The aim is to find the pressure at which the band gap of SrZn2P2 (P-3m1) equals 0.650 eV to within 0.007 eV. Calculations were performed with PBEsol+D3(BJ) in GPAW 26.7.0. All crystal structures were relaxed beforehand with PBEsol. Within this data set, the setting takes the values 0, 3, 6 and 12 GPa only.

At 0 GPa, the first calculation yields 0.722 eV. A value that is too high at the very end of the range leaves only the settings on one side to be tried, and the search accordingly moved to 3 GPa, where the result was 0.683 eV.

Drawing a straight line through the last two points places the target at about 5.5 GPa. The run at 6 GPa, the nearest available setting, gives 0.647 eV. This is within the tolerance, and the search ends after three runs.